Calculations with PBEsol in Quantum ESPRESSO were used to find the biaxial strain in the (0001) plane at which Ru (hcp) attains a product of resistivity and mean free path of 4.76 ×10⁻¹⁶ Ω m², within 0.01 ×10⁻¹⁶ Ω m². Only the values 0, +1, +2 and +3 % can be sampled in the calculations.

Initially, a value of 4.61 ×10⁻¹⁶ Ω m² was obtained at 0 %. With the first run placed at the end of the range and its value found to be too low, the settings on one side were excluded. The calculation at +2 % followed and gave 4.76 ×10⁻¹⁶ Ω m². As this falls within the tolerance, no further settings were examined.